# Choosing the strain along [0001] under uniaxial stress at which Ba2AgAuBi2 (P-6m2) attains a required density

For Ba2AgAuBi2 (P-6m2), which strain along [0001] under uniaxial stress gives a density of 9.12 g/cm³, within 0.01 g/cm³? We answer this with calculations in VASP, using LDA. The choice of settings is limited to -3, -2, -1 and 0 %, and no further values can be calculated.

We begin at 0 %, which gives 9.00 g/cm³. So far the result is too low. Given that stretching a crystal usually lowers its density, the setting on the side indicated is -1 %, and it yields 9.06 g/cm³. From the last two runs, a linear estimate places the target near -2.0 %. The run at -2 %, the nearest available, yields 9.12 g/cm³. The value lies inside the tolerance, so the search finishes with three runs.